# Setting the volume per atom of HfS3 (P2_1/m) by biaxial strain in the (001) plane

This search uses SevenNet-l3i5+D3(BJ) in SevenNet 0.13.0 to find out at which biaxial strain in the (001) plane the volume per atom of HfS3 (P2_1/m) comes to 20.572 Å³, within 0.060 Å³. Runs can be done only at 0, +1.5, +3 and +4.5 %, and at no other settings.

At 0 %, the first result is 19.822 Å³. +3 % comes next, because the value is too low and stretching a crystal usually gives it more volume. This run gives 20.608 Å³. That falls within tolerance, which finishes the search in two runs. Interpolated between the runs, the precise target of 20.572 Å³ corresponds to about +2.86 %.